Calculations with PBE in VASP show at which pressure the lattice parameter a of HfW3Mo2N6 (C2/m) comes to 14.88 Å, within 0.01 Å. We can compute results at 0, 2, 4 and 6 GPa, and at no other setting.

The search begins at 0 GPa, with a result of 14.94 Å. The current result is too high. Because pressure usually shortens the lattice parameters, the search turned to 4 GPa, which gave 14.88 Å. This is close enough to the target of 14.88 Å. The search stops here.